## Searching among crystals that contain tin for a given mean nearest-neighbour distance

Which of 12 crystals that contain tin has a mean nearest-neighbour distance of 2.71 Å, within 0.03 Å? To answer this, we calculate the mean nearest-neighbour distance of one candidate after another with PBEsol in VASP 6.6.1. For all candidates, the mean atomic mass is known in advance. The values are as follows.

```
candidate	structure	mean atomic mass (u)
Sr3HfSn2O9	Cmmm	54.9
GeSnTeSe	P4/mmm	99.5
Ti2SnPb3O9	Cmm2	65.3
Mg5Sn2O7	C2/m	33.6
Li2SnTe3	Cm	85.9
SnSiO4	Pnc2	35.1
Mg3SnTe2Se2	Pmmm	75.6
K4SnO4	P-43m	37.7
CoNi4AgSn2	R3m	79.9
Sc2Ni2SnS	R3m	59.7
Zn2Sn2Te3Se	Cm	103.7
Hf3SnO8	Pmmm	65.2
```

Since earlier results for crystals that contain tin show that a higher mean atomic mass mostly accompanies a larger mean nearest-neighbour distance, we let the mean atomic mass guide the choice.

The first candidate is GeSnTeSe. Its mean nearest-neighbour distance comes out as 2.95 Å.

This is too high, so a crystal with a lower mean atomic mass is taken next: CoNi4AgSn2, with a mean atomic mass of 79.9 u. It gives 2.51 Å.

Assuming a straight-line relation between the last two results, we arrive at a mean atomic mass of about 88.8 u. Taking Li2SnTe3, at 85.9 u the nearest remaining, we find 2.70 Å.

This crystal is therefore the one sought, and the search ends here.